We ask which of 10 crystals that contain gallium has a Young's modulus of 56 GPa, within 6 GPa. We compute the Young's modulus for one candidate at a time with PBE in the unnamed code.

For each candidate, the mean nearest-neighbour distance is known from previous calculations. These values are shown below.

| candidate | mean nearest-neighbour distance (Å) |
|---|---|
| GaInBiP (R3m) | 2.5380 |
| Y2ScGaN4 (R-3m) | 2.3015 |
| Al2GaIn3N6 (C2/m) | 2.1597 |
| Li2GaPt (F-43m) | 2.6286 |
| ScGaAu2O4 (P-3m1) | 2.0710 |
| Y3GaN4 (P-43m) | 2.1394 |
| Al2Ga2SbAs3 (R3m) | 2.5049 |
| Al2Ga3SbAs4 (Imm2) | 2.5134 |
| Ga2S3 (Cc) | 2.2712 |
| AlGaIn2O6 (R3) | 1.9827 |

In earlier results for crystals that contain gallium, a larger mean nearest-neighbour distance usually accompanies a lower Young's modulus. Candidates are chosen with this in mind.

The first candidate is Y3GaN4. Its Young's modulus comes out as 91 GPa.

The result is too high. We therefore pick a crystal with a larger mean nearest-neighbour distance: Ga2S3, at 2.2712 Å. It gives 54 GPa.

The target, 56 GPa, is thus met by this crystal. In total the search took two runs.